We looked for a crystal among 9 crystals of space group C2 that contain oxygen whose maximum zone-centre phonon frequency without LO shift is 830.86 cm⁻¹, with a tolerance of 10.00 cm⁻¹. Each candidate was calculated in turn with MACE-MPA-0 in MACE 0.3.16. Earlier calculations give us the mean nearest-neighbour distance of each candidate, listed in the following table.

| candidate | mean nearest-neighbour distance (Å) |
|---|---|
| MgGe2SnO7 | 1.8198 |
| ScInSi2O7 | 1.7291 |
| Na4IrRuO6 | 2.1373 |
| CdSi2GeO7 | 1.7166 |
| Si2GeSnO8 | 1.6737 |
| Si3SeO8 | 1.6441 |
| LaTa2AlO8 | 1.9333 |
| SiGe2SnO8 | 1.7262 |
| ScB3O6 | 1.4475 |

For crystals of space group C2 that contain oxygen, a larger mean nearest-neighbour distance usually goes along with a lower maximum zone-centre phonon frequency without LO shift, based on earlier results. This helped us choose the next candidate.

1. We started with Si2GeSnO8, which gives 1042.09 cm⁻¹.
2. Since this is too high, the next candidate should have a larger mean nearest-neighbour distance. We chose MgGe2SnO7 (1.8198 Å) and got 911.08 cm⁻¹.
3. From a straight line through the last two results, the target lies at a mean nearest-neighbour distance of about 1.9093 Å. The nearest candidate left is LaTa2AlO8, with 1.9333 Å, giving 793.98 cm⁻¹.

In the end the search came up empty. To hit 830.86 cm⁻¹, we would need a crystal whose mean nearest-neighbour distance is between 1.8198 Å and 1.9333 Å, going by the trend in our results and the rule we followed. There is no untried candidate in that range, so we stopped after three runs. The closest value we saw was 793.98 cm⁻¹, for LaTa2AlO8.